# Crystals of three elements: search by maximum zone-centre phonon frequency without LO shift

We search 13 crystals of three elements for one with a maximum zone-centre phonon frequency without LO shift of 441.3 cm⁻¹, within 30.0 cm⁻¹, and calculate each candidate in turn with PBE in GPAW 26.7.0.

Earlier calculations give the mean nearest-neighbour distance for every candidate, as the following table shows.

| candidate | mean nearest-neighbour distance (Å) |
|---|---|
| ZrSiO (P4/nmm) | 2.24 |
| Cs4SnS4 (P-43m) | 2.93 |
| ScHfRu2 (P4/mmm) | 2.79 |
| KNbS3 (R3m) | 2.51 |
| TiSiO4 (Cmmm) | 1.85 |
| GePb3Se4 (P4/mmm) | 2.96 |
| WSiC2 (P-4m2) | 1.95 |
| K2InTl (F-43m) | 3.53 |
| Si6SnPb (P-42m) | 2.47 |
| Hg2TeSe (P-4m2) | 2.77 |
| Al3NiRu (I4mm) | 2.54 |
| Pb4Se3S (Pm-3m) | 3.08 |
| Ca2FeH6 (Fm-3m) | 1.80 |

Earlier results for crystals of three elements suggest a rule of thumb. If the mean nearest-neighbour distance is larger, the maximum zone-centre phonon frequency without LO shift is mostly lower, and this steers the search.

We start with Ca2FeH6, which gives 1713.9 cm⁻¹. We need a lower result, so we take Pb4Se3S, with a larger mean nearest-neighbour distance of 3.08 Å. The calculation gives 86.7 cm⁻¹. From the last two points, a straight line gave about 2.80 Å for the mean nearest-neighbour distance at the target. ScHfRu2, with 2.79 Å, was nearest among those left and gave 277.8 cm⁻¹. Fitting a straight line to the last two results gives about 2.54 Å for the mean nearest-neighbour distance. The closest candidate left is Al3NiRu (2.54 Å), which yields 411.4 cm⁻¹. This is the crystal we look for, and no further candidates are needed.